We look for a crystal among 12 crystals of two elements whose transverse speed of sound is 2.0 km/s, to within 0.2 km/s. Each candidate is calculated in turn, using PBEsol in VASP 6.6.1.

Earlier calculations give the mean nearest-neighbour distance for every candidate. The following table lists them.

```
candidate,structure,mean nearest-neighbour distance (Å)
AgI,rock salt,2.9923
FeCo,CsCl type,2.4240
Cu2Mo,P6/mmm,2.4433
AlF3,ReO3 type,1.8040
HfAu,P4/nmm,2.8222
Si5C,I-4m2,2.1602
EuO,rock salt,2.4811
Au3Sn,I4/mmm,2.9541
ZrRu,CsCl type,2.7992
NbC,rock salt,2.2241
Co3Ag,Pmmm,2.4011
NbS,NiAs type,2.4991
```

The choice of candidates follows a trend seen in earlier results for crystals of two elements. In these, a larger mean nearest-neighbour distance usually comes with a lower transverse speed of sound. We start with Si5C. The calculation gives 5.2 km/s. This is too high. A crystal with a larger mean nearest-neighbour distance is next: Au3Sn, with 2.9541 Å. It gives 0.7 km/s. The target is estimated at a mean nearest-neighbour distance of about 2.7248 Å by a straight line through the last two points, and ZrRu, with 2.7992 Å, is the closest remaining choice. It gives 3.0 km/s. A straight line through the last two results puts the target at a mean nearest-neighbour distance of about 2.8665 Å. Of the crystals left, HfAu comes nearest with 2.8222 Å, and it gives 2.1 km/s. This crystal meets the requirement. The search ends after four runs.